# Locating a prescribed ionisation energy within films with (100) faces

This section searches 13 films with (100) faces for an ionisation energy of 5.39 eV, with a tolerance of 0.20 eV. The calculations use PBEsol in CP2K and proceed candidate by candidate. Before these calculations, the structures were relaxed with r2SCAN.

For each candidate, the band gap is already known from previous calculations. The table below shows these values.

```
candidate	crystal structure	film	band gap (eV)
Li2MgZrO4(100)	I-4m2	6.3 Å	2.9
BaClF(100)	P4/nmm	6.5 Å	4.6
Ga5As3P2(100)	Imm2	7.9 Å	1.1
BaCdSbF(100)	P4/nmm	4.6 Å	0.7
Sr2MgWO6(100)	I4/m	8.2 Å	1.9
Al2InSb3(100)	I-4m2	8.9 Å	0.7
Ga3As2P(100)	I-4m2	8.0 Å	1.0
LaCuSeO(100)	P4/nmm	8.0 Å	1.4
GeSnO4(100)	I-4m2	3.9 Å	2.2
Sr2TaGaO6(100)	I4/m	8.3 Å	3.0
In2O3(100)	C2/m	17.4 Å	0.7
BaCdAsF(100)	P4/nmm	8.8 Å	0.9
MgTaNbO6(100)	P-42_1m	4.7 Å	3.1
```

The choice is guided by a trend seen in earlier results for films with (100) faces. In these, the ionisation energy is mostly higher where the band gap is larger.

For Al2InSb3(100), the first candidate, the calculation yields 4.73 eV. This is too low, so a crystal with a larger band gap comes next. It is Ga5As3P2(100), with a band gap of 1.1 eV, and it gives 5.00 eV. A straight line through the last two results puts the target at a band gap of about 1.7 eV. Among the remaining candidates, Sr2MgWO6(100) comes nearest with 1.9 eV, and it gives 5.50 eV. This lies within the tolerance. This crystal is the one that was sought.